Finding the biaxial strain in the (001) plane at which HfTiSi2 (P2_1/m) reaches a target density

To find the biaxial strain in the (001) plane that brings the density of HfTiSi2 (P2_1/m) to 7.350 g/cm³ (tolerance 0.010 g/cm³), we ran a series of PBEsol calculations in VASP 6.6.1. Within this study, runs can be made at -1.6, -0.8, 0, +0.8 and +1.6 % and at no other setting.

At 0 %, the initial calculation yields 7.486 g/cm³. At this stage the result was too high. It is known that stretching a crystal usually lowers its density, so +0.8 % was chosen next, giving 7.417 g/cm³. At +1.6 %, the setting closest to the linear estimate of +1.58 %, the result is 7.349 g/cm³. The result agrees with the target of 7.350 g/cm³ within the tolerance, so the search stopped here.